**Picking out a crystal of wanted defect formation energy from point defects in crystals that contain tungsten**

Which of 12 point defects in crystals that contain tungsten has a defect formation energy of -1.2 eV, within 0.2 eV? We calculate the defect formation energy one candidate at a time with PBEsol in VASP.

From earlier calculations, the maximum shift of a host atom of every candidate is already known:

```
candidate   crystal structure                                                             defect  max. shift of a host atom (Å)
Ti3WO8                   Cmmm                          O vacancy (site 3 of 3), cell of 23 atoms                           0.40
Nb2WCN2                  P3m1                                  N-on-C antisite, cell of 24 atoms                           0.01
W3MoSi7Ge                  Cm                   Mo-on-W antisite (site 1 of 3), cell of 36 atoms                           0.01
WSiGe                    I4mm                                   N interstitial, cell of 28 atoms                           0.22
Cr3WO8                   Cmmm                                  Li interstitial, cell of 25 atoms                           0.14
TaWMoN3                    R3                                Mo-on-Ta antisite, cell of 24 atoms                           0.04
Ti2Al12WMo             I4/mmm                                Mo-on-Ti antisite, cell of 32 atoms                           0.04
WSi2                   I4/mmm                                   B interstitial, cell of 28 atoms                           0.25
TaWMoSi6                   Cm  Ta-on-Si antisite (next to 3 Mo, 5 Si and 2 Ta), cell of 27 atoms                           0.08
TaW6Mo                   R-3m                                       Mo vacancy, cell of 31 atoms                           0.04
TiTaWN3                   P-6                                 W-on-Ta antisite, cell of 36 atoms                           0.03
NbAl6W                 P4/mmm                Al vacancy (next to 8 Al and 4 W), cell of 31 atoms                           0.07
```

Earlier results for point defects in crystals that contain tungsten show that those with a larger maximum shift of a host atom mostly have a higher defect formation energy. This guides the choice of candidates.

Starting from the B interstitial in WSi2, the calculated defect formation energy is 3.4 eV. With the result too high, we turn to the N-on-C antisite in Nb2WCN2, which has a smaller maximum shift of a host atom (0.01 Å). Result: -1.2 eV. With this result, the crystal that was looked for is found after two runs.